# Finding the right biaxial strain in the (001) plane for a target volume per atom in CsMn2P2 (I4/mmm)

My question here is simple: what biaxial strain in the (001) plane brings the volume per atom of CsMn2P2 (I4/mmm) to 21.002 Å³, give or take 0.050 Å³? To find out, I ran MACE-MPA-0 calculations in MACE 0.3.16. The settings available to me were limited to -1.6, -0.8, 0, +0.8 and +1.6 %.

The first calculation, at +1.6 %, comes out at 21.962 Å³. So far the value was too high. It is well established that stretching a crystal usually gives it more volume, so the next setting to try was +0.8 %, and it gave 21.721 Å³. A straight line through the last two runs reaches the target at about −1.59 %. The nearest setting available is −1.6 %, and it gives 20.993 Å³. With 20.993 Å³ at −1.6 %, I have reached 21.002 Å³ within the tolerance, after three runs.